The task is to find the strain along [11-20] under uniaxial stress at which SiC (P3m1) has a transverse strain of 0.25 %, within 0.02 %. The runs use PBEsol in VASP 6.6.1. Results can be obtained for -1.6, -0.8, +0.8 and +1.6 %, and for no other settings.

A first calculation at +0.8 % yields −0.12 %. So far the result is too low, and a crystal that is stretched in one direction usually shrinks across it. This points to −1.6 % as the next setting. It gives 0.24 %. The search therefore ends here, after two runs, with a result close enough to 0.25 %.